Biaxial strain in the (0001) plane and the volume per atom of KSrCO3F (P-6m2)

We seek the biaxial strain in the (0001) plane at which KSrCO3F (P-6m2) has a volume per atom of 15.48 Å³, within 0.04 Å³. The answer comes from AM05 calculations in Quantum ESPRESSO. The calculations can be done at -3, -2, -1 and 0 % only.

The search begins at 0 %, with a result of 16.25 Å³. The current result is too high. Because stretching a crystal usually gives it more volume, the search turned to -1 %, which gave 15.98 Å³.

By a linear estimate from the last two runs, the target lies near -2.9 %. The closest setting is -3 %. Its result is 15.47 Å³. This meets the target of 15.48 Å³ within the tolerance. The search ends after three runs.